Search for the pressure that gives Ru (hcp) the wanted basal-plane phonon-limited resistivity at 300 K

Calculations with PBEsol (unnamed code) were used to establish which pressure brings the basal-plane phonon-limited resistivity at 300 K of Ru (hcp) to 6.07 μΩ cm, with a tolerance of 0.04 μΩ cm. Runs are restricted to 0, 2.5, 5, 7.5 and 10 GPa.

At 0 GPa, the initial value is 6.72 μΩ cm. At the outermost setting the value already exceeded the target, which leaves settings on one side only. Of these, 2.5 GPa is run next, with a result of 6.48 μΩ cm. A linear estimate from the last two points puts the target near 6.8 GPa, so the next run is at 7.5 GPa, the closest available setting. It yields 6.06 μΩ cm. With this value inside the tolerance, the search is complete.

The table below collects every run from the preceding text, in the order of execution.

| pressure (GPa) | basal-plane phonon-limited resistivity at 300 K (μΩ cm) |
|---|---|
| 0 | 6.72 |
| 2.5 | 6.48 |
| 7.5 | 6.06 |